Screening crystals that contain mercury by their shear modulus

Our goal is a shear modulus of 19 GPa, within 1 GPa, and the candidates are 15 crystals that contain mercury. Each is calculated separately with PBEsol using Quantum ESPRESSO.

The volume per atom of every candidate is already known from earlier calculations, as the following table shows.

| candidate | volume per atom (Å³) |
|---|---|
| Cd3HgSe4 (P-43m) | 28.40 |
| HgZnTe2 (R3m) | 31.31 |
| Hg2TeS (P-4m2) | 29.94 |
| ZnHg2Te3 (I-4m2) | 32.38 |
| Hg2SeS (P3m1) | 27.16 |
| HgAs2O6 (P-31m) | 11.70 |
| ZnHgS2 (P-4m2) | 22.09 |
| ZnHgTeSe (R3m) | 28.41 |
| MgHg3Te4 (P-43m) | 34.43 |
| Mg2HgO3 (I4/mmm) | 11.51 |
| HfCu2HgS4 (I-42m) | 20.64 |
| Zn2HgS3 (I-4m2) | 21.08 |
| Zn2CdHgSe4 (R3m) | 25.34 |
| Hg3TeS2 (P3m1) | 28.37 |
| Mg3HgTe4 (P-43m) | 33.68 |

Earlier results for crystals that contain mercury show that those with a larger volume per atom mostly have a lower shear modulus. This trend guides the choice of which candidate to try next.

1. Taking MgHg3Te4 first, we obtain 13 GPa.
2. The result falls short of the target. We therefore choose Hg2TeS, with its smaller volume per atom of 29.94 Å³, and the calculation gives 11 GPa.
3. The calculation for Hg2TeS goes against the rule of thumb, since the result moved away from the target. Other factors besides the volume per atom matter, but we continue the search. Because the last value is too low, the next candidate should have a smaller volume per atom. Zn2CdHgSe4, at 25.34 Å³, is chosen and yields 19 GPa.

The target is met by Zn2CdHgSe4, at 19 GPa. This took three runs.